Among 16 crystals of space group P1, we look for one whose mean nearest-neighbour distance equals 2.21 Å to within 0.04 Å. The mean nearest-neighbour distance is calculated with PBEsol in the unnamed plane-wave code, one candidate after another. To steer the search we use the mean atomic mass, which is already known for every candidate, as shown in the table below.

```
candidate      mean atomic mass (u)
Al4Ga2SbAs3P2                  54.7
MgZn3In6Cd6                    99.0
B3PC6N2                        13.6
InCuSeS                        72.3
AlInCu2SeS3                    55.5
Hf3TiSe8                      101.3
Al2In4SbAs4P                   80.5
Pd3PtTe2Se2S4                  88.0
ZnBe2Cd3S6                     51.1
Ge3Se5O                        69.9
Sr4Ca2Li3Pt3                   86.4
Ge2PbTe2Se                    114.4
Ni4BiAs3P4                     66.0
HfMn3Fe3Si5Ge                  55.7
TiSiGeSnO8                     32.9
ScAlGa2O6                      30.7
```

For crystals of space group P1, earlier results suggest that the mean atomic mass and the mean nearest-neighbour distance tend to rise together: a higher mean atomic mass mostly comes with a larger mean nearest-neighbour distance. This helps us choose among the candidates.

The first candidate is AlInCu2SeS3, and the calculation gives a mean nearest-neighbour distance of 2.31 Å. This is too high, so a crystal with a lower mean atomic mass is chosen next: ZnBe2Cd3S6, with a mean atomic mass of 51.1 u. It gives 2.22 Å. The search ends with ZnBe2Cd3S6, whose value of 2.22 Å meets the target after two runs.